Here we search for one setting. What share of In replaced by Al brings the mean nearest-neighbour distance of InAs (zinc blende) to 2.461 Å? We accept any result within 0.008 Å. The runs use GPAW 26.7.0 with LDA. The answer must come from the settings we can actually run. Those are 0, 25, 50, 75 and 100 %, and only those.

Our starting point is 100 %. There the value is 2.441 Å.
The first run sat at the edge of the available settings. Its result was too low, so every remaining candidate lies on one side. We try 50 % and get 2.489 Å.
Draw a straight line through the last two runs. It reaches the target at about 79 %. The nearest available setting is 75 %. It gives 2.465 Å.
This is within the tolerance, and the search ends. In total we made three runs.